Finding the biaxial strain in the (001) plane that sets the effective electron mass of LaHO2 (P2_1/m)

Question: at which biaxial strain in the (001) plane does the effective electron mass of LaHO2 (P2_1/m) reach 0.661 mₑ, within 0.005 mₑ? We answer this with r2SCAN calculations in VASP. The list of possible settings is fixed: -4.5, -3, -1.5 and 0 %. Runs at other settings are not possible.

At 0 %, the first calculation gives 0.559 mₑ. Run one sat at the edge of the available settings. The value it gave was too low. So the search can only move one way from here. Next up is -1.5 %, which gives 0.574 mₑ. Right direction, too short a step. A run at -3 % gives 0.602 mₑ. The last step went the right way but not far enough. The next run is further on, at -4.5 %. It gives 0.658 mₑ. That is within the tolerance of the target. The search ends here.